For AlGa2InSb4 (Pmm2) we ask which pressure gives a minimum direct gap of 0.64 eV within 0.02 eV. The answer comes from a series of TPSS calculations carried out in VASP 6.6.1. Keep in mind that the structures were not relaxed with the same method: the relaxation was done with r2SCAN. Our choice is restricted to 0, 2, 4 and 6 GPa, because these are the only settings at which a run can be done.

At 6 GPa, the starting point, the result is 0.75 eV.

The first run used a setting at one end of the range, and its value came out too high. That leaves only settings on one side, so the next run uses 4 GPa, which gives 0.65 eV. This meets the target: at 4 GPa the result is 0.65 eV, within range of 0.64 eV, after two runs.